In this exercise we look for the biaxial strain in the (0001) plane at which GaBAs2 (R3m) has a mean nearest-neighbour distance of 2.1809 Å, within 0.0009 Å. The calculations are done with r2SCAN in GPAW 26.7.0. We are restricted to the settings 0, +0.8, +1.6 and +2.4 %, and no other runs can be performed.

The first run, at +0.8 %, gives 2.1867 Å. At this stage the value is too high. It is known that stretching a crystal usually moves its atoms apart, and so the setting 0 % should bring the value closer to the target. The run gives 2.1806 Å. This is within the tolerance of the target, so the search ends here. Interpolation between the calculated points puts the setting for exactly 2.1809 Å at roughly +0.039 %.